The density of Cu2ZnSnSe4 (I-42m) is to be brought to 5.62 g/cm³, within 0.03 g/cm³, by choosing the pressure. Calculations use MACE-MPA-0 in MACE. Only the settings 0, 2, 4, 6 and 8 GPa are available for calculation.

At 0 GPa, the first run yields 5.44 g/cm³. The search has so far given a value that is too low. We used the fact that pressure raises the density to choose the next setting. That setting is 4 GPa. The result is 5.79 g/cm³. A straight line through the last two runs reaches the target at about 2.1 GPa. The nearest available setting is 2 GPa, which gives 5.63 g/cm³. The target is met within the tolerance. The search ends with this run.